Finding the shear strain between [11-20] and [1-100] at which Si4Ge (R-3m) reaches a wanted mean nearest-neighbour distance

Using VASP 6.6.1 with PBEsol, we search for the shear strain between [11-20] and [1-100] at which the mean nearest-neighbour distance of Si4Ge (R-3m) equals 2.356 Å, allowing 0.001 Å. Runs can be performed at 0, +1.8, +3.6 and +5.4 %, but not at any intermediate setting.

The first calculation, at 0 %, yields 2.359 Å. Starting from an extreme setting, the first result came out too high. This leaves the settings on one side only, and the next run, with +1.8 %, yields 2.356 Å. This matches the target of 2.356 Å within the tolerance, so the search ends.